We wanted to find the biaxial strain in the (100) plane at which the density of MgZnH4O4 (P2/m) came to 3.201 g/cm³, within 0.010 g/cm³, and answered this with MACE-MPA-0+D3(BJ) calculations in MACE 0.3.16. Runs could be carried out only at -2.4, -1.2, 0, +1.2 and +2.4 %, so the search was restricted to these settings.

The first run, at -1.2 %, gave 3.295 g/cm³. The result so far was too high. Since stretching a crystal usually lowers its density, the next run used +1.2 %, which gave 3.174 g/cm³. With the target between the values at -1.2 % and +1.2 %, the next setting was 0 %, in between. It gave 3.234 g/cm³. Between 0 % and +1.2 % there were no further settings to try. The target, 3.201 g/cm³, lay between their results, and both missed it by more than the tolerance. The closest result was 3.174 g/cm³, from +1.2 %. A linear interpolation reached the target at about +0.7 %.